### Searching crystals that contain lead for a wanted elastic constant C11

The question is which of 10 crystals that contain lead has an elastic constant C11 of 287.1 GPa, within 8.0 GPa. It is answered by calculating the elastic constant C11 of the candidates one by one, with MACE-MPA-0 in MACE 0.3.16.

The formation energy of each candidate is known from earlier calculations and is listed in the following table.

```
candidate,structure,formation energy (eV/atom)
Ge5Sn2Pb3,I-4m2,0.17
TiPbSeO2,P4/mmm,-1.68
Si3Pb,P-4m2,0.29
TiTaPb2O6,Fm-3m,-2.35
GePbO4,I4_1md,-1.30
Fe2PtPb,F-43m,0.29
CdPtPb,half-Heusler,-0.22
BaPbP,P-6m2,-0.51
Nb6GaPb,Pm-3,-0.05
HfAl2PbO6,P4/mmm,-2.62
```

In earlier results for crystals that contain lead, crystals with a higher formation energy mostly showed a lower elastic constant C11. Candidates are therefore picked with this trend in mind. The calculation is first made for GePbO4, giving 261.9 GPa. This result is too low, so a crystal with a lower formation energy is chosen next: TiPbSeO2, whose formation energy is -1.68 eV/atom. It gives 219.7 GPa. The rule of thumb does not hold for TiPbSeO2: its result has moved away from the target. Other factors besides formation energy must play a part, and the search is continued. A lower formation energy should bring the value up, so HfAl2PbO6 is chosen, with -2.62 eV/atom. Its result is 286.6 GPa. The target, 287.1 GPa, is met within the tolerance, so the search ends with this crystal after three runs.